Search over share of B replaced by Al for the target bulk modulus of BN (zinc blende)

The goal is the share of B replaced by Al that brings the bulk modulus of BN (zinc blende) to 264.75 GPa, with a tolerance of 8.00 GPa. The runs use PET-OMAD-S in UPET. For this question, the workflow performs runs at 0, 25, 50, 75 and 100 % and at no intermediate setting.

The search begins at 100 %, with a result of 194.03 GPa.

The first run uses a setting at the end of the available range and gives a value that is too low. Only settings on one side remain, so the next run uses 75 %, which gives 222.78 GPa.

A straight line through the last two runs reaches the target at about 39 %. The nearest available setting is 50 %, which gives 261.66 GPa.

The target of 264.75 GPa is met within the tolerance, so no further run is needed.